Determination of the biaxial strain in the (001) plane at which CdCu2SnO4 (C2/m) attains a prescribed minimum direct gap

The biaxial strain in the (001) plane at which the minimum direct gap of CdCu2SnO4 (C2/m) attains 1.828 eV, to within 0.010 eV, is to be determined. For this purpose, calculations are carried out with HSEsol using VASP. The geometries had been obtained in advance by relaxation with r2SCAN. The settings open to calculation are restricted to -1.5, -0.75, 0, +0.75 and +1.5 %.

The first run, at 0 %, gives 1.757 eV. Because the value is too low and the direction of the required change is not yet known, a second calculation is performed at -1.5 %. The result is 1.895 eV. From a straight line through the two most recent results, the target is expected at about -0.77 %. At -0.75 %, the closest setting available, 1.826 eV is obtained. This value lies within the tolerance of the target, so the search is concluded after three runs.

The complete set of runs discussed above is given in the table that follows, arranged in the order of execution.

```
strain (%)  minimum direct gap (eV)
0                             1.757
-1.5                          1.895
-0.75                         1.826
```